### Which of the crystals of space group R-3m has the wanted volume per atom

Calculations in the unnamed plane-wave code with r2SCAN give the volume per atom of one candidate at a time. The search covers 12 crystals of space group R-3m. The target is 32.8 Å³, within 1.0 Å³. For every candidate, the mean atomic mass is known in advance:

```
candidate  mean atomic mass (u)
KAgCl2                    54.47
Mn                        54.94
Ca2SeO                    43.78
B6As                      19.97
K2ICl                     60.14
SiC                       20.05
Te                       127.60
Sr2SeO                    67.55
NaTiO2                    25.71
Cs                       132.91
Be3C2                     10.21
Ba2SeO                    92.41
```

Earlier results for crystals of space group R-3m show a trend. Those with a higher mean atomic mass mostly have a larger volume per atom. This guides the choice.

The first candidate is B6As. Its volume per atom comes out at 9.2 Å³. This falls short. A higher mean atomic mass should help, so KAgCl2 is tried. Its mean atomic mass is 54.47 u, its result 25.4 Å³. Draw a straight line through the last two results. It reaches the target near a mean atomic mass of 70.23 u. The closest remaining candidate is Sr2SeO (67.55 u), which gives 23.3 Å³. This goes against the rule of thumb. Sr2SeO moved the result away from the target. Other factors matter besides mean atomic mass. The search continues. Since the result lies below the target, we turn to a crystal with a higher mean atomic mass. This is Ba2SeO, at 92.41 u, and it gives 28.0 Å³. Next comes a linear estimate: a mean atomic mass of about 117.80 u. That points to Te, whose mean atomic mass is 127.60 u. It gives 32.4 Å³. It meets the tolerance. This crystal is the answer, found after five runs.